## Finding the strain along [110] under uniaxial stress that gives Al2CoRu (P4/mmm) a target volume per atom

Which strain along [110] under uniaxial stress brings the volume per atom of Al2CoRu (P4/mmm) to 12.793 Å³, within 0.008 Å³? Calculations with PET-OMat-S in UPET 0.3.1 can answer this. Runs are possible at -1, 0, +1 and +2 % and at no other settings.

At 0 %, the calculation gives 12.684 Å³.

At this point the result is too low. It is known that stretching a crystal usually gives it more volume, so the search moves to +1 %. This gives 12.740 Å³.

A straight line through the last two runs reaches the target at about +1.9 %. The nearest available setting is +2 %, which gave 12.794 Å³.

This agrees with 12.793 Å³ within the tolerance, so no further runs are needed.